### Screening crystals of space group P6_3/mmc that contain phosphorus for a target shear modulus

Among 9 crystals of space group P6_3/mmc that contain phosphorus, the aim is a shear modulus of 14.4 GPa within 1.0 GPa. Candidates are calculated one after another with PET-OMat-S in UPET 0.3.1.

From earlier calculations, the formation energy of every candidate is already known, as listed below.

| candidate | formation energy (eV/atom) |
|---|---|
| Ba3NaP | −0.4703 |
| Ti2SnP | −0.8189 |
| MgVP2 | −0.5073 |
| Na3P | −0.3506 |
| Li2AgP | −0.5112 |
| Nb2BP | −0.8028 |
| Sc2BiP | −1.0768 |
| Li2AuP | −0.6096 |
| MgCuP | −0.3992 |

Guiding the choice is a trend seen in earlier results for crystals of space group P6_3/mmc that contain phosphorus: a higher formation energy mostly goes with a lower shear modulus.

Starting with Li2AgP, the calculation gives 31.4 GPa. The next candidate, MgCuP, has a higher formation energy (−0.3992 eV/atom), as the last result was too high. It gives 27.3 GPa. This is too high, so a crystal with a higher formation energy comes next: Na3P, whose formation energy is −0.3506 eV/atom. It gives 14.3 GPa. Since the result falls within the tolerance of the target, this crystal is the answer and the search ends.